Which crystal should we pick? The candidates are 13 single layers. The goal is an electron affinity of 4.022 eV, within 0.100 eV. We compute the electron affinity of each candidate separately, with LDA in VASP 6.6.1. The crystal structures were relaxed beforehand, with PBE+D3(BJ). Before we start, here is the band gap of each candidate, taken from earlier calculations.

| candidate | band gap (eV) |
|---|---|
| HfSnS4 | 0.17 |
| PtSnSe2S2 | 1.12 |
| Bi4Te5Se | 0.83 |
| SiGeP2 | 1.62 |
| Pt2SnSe6 | 0.93 |
| In2NCl | 0.96 |
| AuBr | 1.87 |
| BiSbN2F2 | 1.70 |
| As2S3 | 1.89 |
| PbO | 2.59 |
| SnS2 | 1.40 |
| MoSe2 | 1.56 |
| TiSn2S6 | 0.44 |

We can use a trend seen in single layers. Those with a larger band gap mostly have a smaller electron affinity.

1. We begin with TiSn2S6. Its calculated electron affinity is 6.093 eV.
2. Too high, so the next pick has a larger band gap. That is BiSbN2F2, at 1.70 eV, and it comes out at 5.049 eV.
3. Above the target, so the next candidate should have a larger band gap. PbO, at 2.59 eV, gives 2.470 eV.
4. Draw a straight line through the last two results. It puts the target at a band gap of about 2.05 eV. Of the candidates left, As2S3 comes nearest, at 1.89 eV. It gives 4.083 eV.

This crystal is the one we were looking for.